### GaN (wurtzite): matching a target lattice parameter a by adjusting the pressure

The question here is at which pressure the lattice parameter a of GaN (wurtzite) reaches 3.16 Å, within 0.01 Å. We answer it with PBEsol calculations in VASP 6.6.1. Runs can be done at 0, 4, 8 and 16 GPa, but not at any setting in between or beyond.

The search begins at 16 GPa, with a result of 3.10 Å. The current result is too low. Given that pressure usually shortens the lattice parameters, the setting 8 GPa is the sensible next step, and it yields 3.14 Å. A straight line through the last two runs reaches the target at about 4.0 GPa. The nearest available setting is 4 GPa, which gives 3.16 Å. This result is close enough, so no further runs are needed.